Finding the biaxial strain in the (0001) plane that gives Ga2In3Sb4As (R3m) a chosen density

We seek the biaxial strain in the (0001) plane at which Ga2In3Sb4As (R3m) has a density of 5.54 g/cm³, to within 0.01 g/cm³, and we use PBEsol in VASP to find it. Our calculations admit no settings other than -0.5, 0, +0.5 and +1 %.

A first calculation at 0 % returns 5.62 g/cm³. So far the value is too high. Given that stretching a crystal usually lowers its density, the search turns to +1 %, where the calculation yields 5.54 g/cm³. This meets the target 5.54 g/cm³ within the tolerance and ends the search after two runs.